Calculations with PBE in VASP 6.6.1 are used, one candidate at a time, to find which of 8 crystals that contain aluminium reaches a transverse speed of sound of 2.50 km/s, allowing 0.09 km/s.

The candidates are listed below together with their known mean atomic mass.

```
candidate     structure  mean atomic mass (u)
TiAl2PbO6        P4/mmm                  40.5
Li2AlGaGe2          R3m                  42.6
AlNiCu2            P3m1                  53.2
YAlIn2           P4/mmm                  86.4
AlGaIn2Sb4           Cm                 101.7
Sc3AlGa2N6         C2/m                  32.1
Al4As3P           I-42m                  45.5
ScAl2       cubic Laves                  33.0
```

Earlier results for crystals that contain aluminium point to a tendency for the transverse speed of sound to be lower when the mean atomic mass is higher, and the search makes use of this. Starting with AlGaIn2Sb4, the calculation gives 2.14 km/s. The value is too low, which points to a lower mean atomic mass. The next choice, AlNiCu2 at 53.2 u, yields 2.76 km/s. That is too high, so a crystal with a higher mean atomic mass is chosen next: YAlIn2, whose mean atomic mass is 86.4 u. It gives 2.25 km/s. After three runs, the closest result remains that of YAlIn2, at 2.25 km/s. The search rule and the values obtained so far indicate that the wanted crystal has a mean atomic mass between 53.2 u and 86.4 u, and as no untried candidate lies in that range, the search ends without a match.